# Finding the pressure at which HfNbNi2 (P4/mmm) has a given Fermi velocity

Find the pressure for which the Fermi velocity of HfNbNi2 (P4/mmm) equals 3.477 ×10⁵ m/s, within 0.005 ×10⁵ m/s. The calculations use PBE and run in Elk 10.4.9. The crystal structures were relaxed beforehand with PBEsol. Calculations are available only at 0, 3, 6 and 9 GPa.

Start with 0 GPa. The calculation returns 3.440 ×10⁵ m/s. Step 2. The value from the first run is too low. That run used an end setting, so all remaining settings lie on one side of it. We take 3 GPa next. The result is 3.478 ×10⁵ m/s. This meets the target of 3.477 ×10⁵ m/s within the tolerance. The search took two runs. If we interpolate between the runs, the value 3.477 ×10⁵ m/s lies at about 2.92 GPa.